## Finding the strain along [100] under uniaxial stress that gives SrTi2PbO6 (I4mm) a chosen uniaxial stress

We want the strain along [100] under uniaxial stress at which SrTi2PbO6 (I4mm) has a uniaxial stress of -1.1 GPa, give or take 0.1 GPa, and find it with PBE in Quantum ESPRESSO. Only the settings -1.5, -0.75, +0.75 and +1.5 % are available for runs.

The first run, at -0.75 %, gives -0.3 GPa. As more stretching needs more tensile stress, and the result so far is too high, -1.5 % is tried next. It yields -1.1 GPa. That is close enough to the target of -1.1 GPa, and the search stops after two runs.